## Finding the biaxial strain in the (001) plane that gives MgZnO2 (P-4m2) a chosen volume per atom

We look for the biaxial strain in the (001) plane that brings the volume per atom of MgZnO2 (P-4m2) to 12.264 Å³, within 0.010 Å³, using PBE calculations in VASP. Only the settings -2, -1, 0, +1 and +2 % are available for runs.

Starting at +1 %, the result is 12.322 Å³.

The result so far is too high. As stretching a crystal usually gives it more volume, the search moves to −1 %, which yields 12.205 Å³.

A linear estimate from the last two runs gives about 0.0 %. The next run uses the nearest setting, 0 %, and gives 12.270 Å³.

The result is close enough to 12.264 Å³, and the search is complete after three runs.